We look for the biaxial strain in its plane at which Hf4Se3S5 (single layer) has an ionisation energy of 5.59 eV. A deviation of up to 0.03 eV is accepted. Each run is an RPBE calculation with VASP. The geometries come from an earlier relaxation with PBEsol. Only the settings -2.4, -1.2, 0, +1.2 and +2.4 % are available for runs.

Starting point: 0 %. This gives 5.76 eV. The value is above the target. To find the direction, a second run is made at +1.2 %. The result is 5.87 eV.

A straight line through the last two runs reaches the target at about -1.9 %. The nearest available setting is -2.4 %, which gives 5.51 eV. Drawing a straight line through the last two results gives about -1.6 %. The next run is at -1.2 %, the nearest option. The result is 5.64 eV. -2.4 % and -1.2 % are neighbours among the available settings. Their results bracket the target of 5.59 eV. Neither result is close enough. The better of the two is -1.2 %, which gives 5.64 eV. On a straight line between them, the target would sit at about -1.7 %.